This part looks for a crystal among 11 crystals that contain copper whose mean nearest-neighbour distance is 1.8924 Å, with a tolerance of 0.0300 Å. Candidates are calculated one after the other with r2SCAN, using the unnamed code.

The following table gives the mean atomic mass of all candidates, which is known beforehand.

| candidate | mean atomic mass (u) |
|---|---|
| CuAuSnBi (P3m1) | 147 |
| Ti2AlCuO6 (R3) | 28 |
| AlCu2Pt (P-3m1) | 87 |
| MgCuSn (half-Heusler) | 69 |
| Cu2HgSiTeSeS2 (Cm) | 78 |
| LiCuHgPbTe4 (I-4) | 124 |
| YCu2Si2 (I4/mmm) | 54 |
| TiCu2Mo (Pmmm) | 68 |
| In2CuPSe2 (I-4m2) | 80 |
| ZnCuPb2O4 (P4/mmm) | 76 |
| LaCu2 (P6/mmm) | 89 |

Earlier results for crystals that contain copper show that those with a higher mean atomic mass mostly also have a larger mean nearest-neighbour distance. This was used to guide the choice of candidates. Starting with TiCu2Mo, the mean nearest-neighbour distance comes out as 2.5893 Å. The result lies above the target, so Ti2AlCuO6 is tried next, as its mean atomic mass is lower (28 u). It gives 1.8984 Å. This is within the tolerance of the target, so this crystal is the one that was looked for.